Among 11 crystals that contain tin, we look for a band gap of 2.3 eV, within 0.2 eV. One candidate at a time, mBJ calculations in VASP 6.6.1 give the band gap. All structures come from a prior relaxation with HSE06. The table lists the mean atomic mass of each candidate, which is already known.

| candidate | mean atomic mass (u) |
|---|---|
| ZnBeGeSnP4 (Ama2) | 48.70 |
| SnO2 (rutile) | 50.24 |
| SnSe2 (I-42d) | 92.22 |
| Li8SiSnO8 (Amm2) | 18.35 |
| Ba3Ti2SnO9 (P-3m1) | 51.36 |
| Mg2GeSnO6 (C2/m) | 33.59 |
| Cd2Sn2AsP3 (C2) | 78.76 |
| BaCaSn2O6 (P4/mmm) | 51.08 |
| Li8GeSnO8 (Amm2) | 20.83 |
| Sn2Bi2O7 (Fd-3m) | 69.76 |
| BaSnO3 (cubic perovskite) | 60.81 |

The choice of candidates follows earlier results for crystals that contain tin, in which those with a higher mean atomic mass mostly show a smaller band gap.

Our first calculation, for Ba3Ti2SnO9, yields 3.4 eV.

Too high, so we pick BaSnO3, with a higher mean atomic mass of 60.81 u, and get 2.3 eV.

This is the crystal we look for, and no further candidates are needed.